At what biaxial strain in the (001) plane does the volume per atom of NbCu3Se2S2 (Cmm2) reach 22.687 Å³, within 0.040 Å³? We answer this with MACE-MPA-0 calculations in MACE 0.3.16. Pick from -1, -0.5, 0, +0.5 and +1 %. Those are the only settings we can run.

First run: at -0.5 %, we get 22.271 Å³. With the value too low, we look to what we know: stretching a crystal usually gives it more volume. This points to +0.5 %, which gives 22.624 Å³. The value moved toward the target, but not all the way. The next setting is +1 %, further on. There we get 22.803 Å³. The target of 22.687 Å³ is bracketed by +0.5 % and +1 %, which are neighbouring settings. Both results still fall outside the tolerance. We report +0.5 % as the closest, with 22.624 Å³. If we draw a straight line between the two results, the target sits at about +0.68 %.